### Search over shear strain between [100] and [001] for the mean nearest-neighbour distance of TiTaRu2 (P4/mmm)

The aim is the shear strain between [100] and [001] at which TiTaRu2 (P4/mmm) has a mean nearest-neighbour distance of 2.669 Å, within 0.002 Å. Runs with PET-MAD-S 1.6 in UPET 0.3.1 are used to find it. The available settings are limited to 0, +1.5, +3 and +4.5 %.

Starting at 0 % gives a value of 2.698 Å. The starting setting lay at the limit of the range, and its value exceeded the target. All remaining candidates lay on one side of it. +3 % was tried next and gave 2.670 Å. The value is close enough to the target, so no further run is needed. The search took two runs.